The target was a mean nearest-neighbour distance of 2.057 Å for SrTi2PbO6 (P4mm), with a tolerance of 0.001 Å, and the setting to find was the pressure. All runs used PBE in VASP 6.6.1. The calculations could only be run at 0, 2.5, 5 and 7.5 GPa.

My first run was at 2.5 GPa. It gave 2.044 Å.

The value was below the target, but a single run gave no direction, so I tried 7.5 GPa as well. That gave 2.057 Å. That was within the tolerance of the target, so the search stopped there.